At which biaxial strain in the (100) plane does the minimum direct gap of HfSnPb2O6 (I4/m) reach 2.40 eV, within 0.01 eV? I answer this with PBEsol calculations in SIESTA 5.4.2. For this exercise, runs are possible at -1.6, -0.8, 0, +0.8 and +1.6 % only.

I start at 0 % and get 2.35 eV. This is too low, and one run does not tell me which way to go. So I make a second run at +1.6 %, which gives 2.28 eV. A straight line through the last two runs reaches the target at about -1.14 %. The nearest setting available is -0.8 %, and it gives 2.38 eV. According to a linear estimate from the last two runs, about -1.28 % should hit the target. The nearest available choice is -1.6 %. It yields 2.41 eV. That is within the tolerance, which ends the search.